Using PBEsol in Quantum ESPRESSO, we look for the biaxial strain in the (001) plane at which SiO2 (rutile) reaches a density of 4.21 g/cm³, allowing a deviation of 0.01 g/cm³. Runs exist for -2, -1, 0, +1 and +2 % and for no other settings, so the question has to be answered on this grid.

The search begins at 0 %, where the value is 4.23 g/cm³. As stretching a crystal usually lowers its density, and the present value is too high, the search moves towards +1 %. With this setting we obtain 4.17 g/cm³. The search therefore ends without a setting that reaches the target within the tolerance. The results for 0 % and +1 %, which sit next to each other in the range, bracket the target of 4.21 g/cm³, but both lie outside the tolerance. The best we can report is 0 %, with 4.23 g/cm³, and a linear interpolation places the target at roughly +0.3 %.